This protocol describes a search through 13 crystals that contain aluminium for a minimum direct gap of 0.87 eV, within 0.10 eV. The candidates are calculated one by one with VASP 6.6.1 at the r2SCAN level. For each candidate, the mean nearest-neighbour distance is known from previous calculations, as listed here.

| candidate | mean nearest-neighbour distance (Å) |
|---|---|
| Na3AlP2 (Ibam) | 2.63 |
| YTaNbAlO8 (P2) | 1.93 |
| ScAlO3 (I4/mcm) | 1.91 |
| AlBiO3 (P6_3/mmc) | 1.96 |
| YAlN2 (I4_1/amd) | 2.04 |
| AlGa5N6 (P31m) | 1.92 |
| AlIn2Sb2As (I-4m2) | 2.68 |
| Al4SeCN2 (I-42m) | 2.00 |
| AlGa4Sb5 (R3m) | 2.66 |
| AlCuSeS (Pmm2) | 2.31 |
| AlGaSbAs (R3m) | 2.51 |
| YSc2AlN4 (P4/mmm) | 2.09 |
| MgAl2C2 (P-3m1) | 2.10 |

To guide the choice, we rely on a trend seen in earlier results for crystals that contain aluminium: where the mean nearest-neighbour distance is larger, the minimum direct gap is mostly smaller.

We start with AlGa4Sb5 and obtain a minimum direct gap of 0.51 eV. The value falls short of the target. A candidate with a smaller mean nearest-neighbour distance is AlGaSbAs (2.51 Å), and its result is 0.84 eV. That meets the target of 0.87 eV, so the search stops with this crystal.